### Finding a crystal with a given effective electron mass among crystals of four elements

The search covers 11 crystals of four elements, with the goal of an effective electron mass of 0.478 mₑ within 0.020 mₑ. One candidate at a time is calculated with PBEsol, run in VASP.

Earlier calculations provide the band gap for every candidate. These values are collected in the following table.

```json
[
  {"candidate": "Y2TaNbO8", "structure": "P-4m2", "band gap (eV)": 1.9},
  {"candidate": "Ca2MgP2O8", "structure": "R-3m", "band gap (eV)": 4.9},
  {"candidate": "Cs2LiGaCl6", "structure": "R-3m", "band gap (eV)": 3.1},
  {"candidate": "Ba3HfTi2O9", "structure": "Cm", "band gap (eV)": 2.2},
  {"candidate": "K4SrSe2I2", "structure": "P4/mmm", "band gap (eV)": 1.7},
  {"candidate": "HfSnPb2O6", "structure": "I4mm", "band gap (eV)": 2.4},
  {"candidate": "KAs4BrO6", "structure": "P6/mmm", "band gap (eV)": 3.0},
  {"candidate": "MgZnHgTe3", "structure": "C222", "band gap (eV)": 0.7},
  {"candidate": "Al3B2As3P2", "structure": "Imm2", "band gap (eV)": 0.3},
  {"candidate": "Ca4SbPO", "structure": "Cmcm", "band gap (eV)": 1.0},
  {"candidate": "ScGaIn2N4", "structure": "Pm", "band gap (eV)": 1.0}
]
```

In earlier results for crystals of four elements, candidates with a larger band gap have mostly had a larger effective electron mass. This is used here to narrow the choice. We begin with Ca4SbPO, for which the calculation gives 0.244 mₑ. To raise the value toward the target, we move to a larger band gap with Ba3HfTi2O9, whose band gap is 2.2 eV. Its result is 0.651 mₑ. A straight line through the last two results puts the target at a band gap of about 1.7 eV. Of the crystals left, K4SrSe2I2 comes nearest (1.7 eV), and it gives 0.345 mₑ. Joining the last two results with a straight line points to a band gap of about 1.9 eV. Among those still untried, Y2TaNbO8 (1.9 eV) is nearest, and its result is 0.472 mₑ. Its result matches the target of 0.478 mₑ within the tolerance, so the search stops after four runs with this crystal.